### Looking for the biaxial strain in the (010) plane that gives Li4BrCl3 (C2/m) the wanted in-plane stress

Goal for Li4BrCl3 (C2/m): find the biaxial strain in the (010) plane at which its in-plane stress reaches -0.9 GPa, within 0.2 GPa. We calculate this with PET-OMat-S+D3(BJ) in UPET. The available settings are limited to -2.4, -1.2, +1.2 and +2.4 %, and the answer must be sought among these.

At -2.4 % the first run comes out at -2.0 GPa.

The value so far is too low. Since more stretching needs more tensile stress, the next run uses +1.2 %, which gives 0.9 GPa.

Drawing a straight line through the last two points puts the target near -1.0 %. So next is -1.2 %: -0.9 GPa.

Close enough to -0.9 GPa, so we're done.